This search goes through 8 crystals of space group Imm2, calculating one effective electron mass at a time with AM05 in VASP, until one comes within 0.03 mₑ of 0.80 mₑ. From earlier calculations, the candidates have the following values of minimum direct gap.

```
candidate  minimum direct gap (eV)
B3P2N                          0.9
B3PN2                          0.4
MgZnHgTe3                      0.7
Si2GeSnO8                      2.5
MgCd2Se2S                      1.3
LaYAl2O6                       4.1
AlGa2As3                       0.9
LuYAl2O6                       4.5
```

We can narrow the search with a trend seen in earlier results for crystals of space group Imm2: those with a larger minimum direct gap mostly also have a larger effective electron mass. The first candidate is B3PN2, with an effective electron mass of 0.28 mₑ. The value falls short of the target, so we go to a larger minimum direct gap. For Si2GeSnO8 (minimum direct gap 2.5 eV), the result is 0.31 mₑ. Too low. The next choice is LuYAl2O6, with a larger minimum direct gap of 4.5 eV, and it yields 0.78 mₑ. The search ends here, as this crystal matches what we were looking for.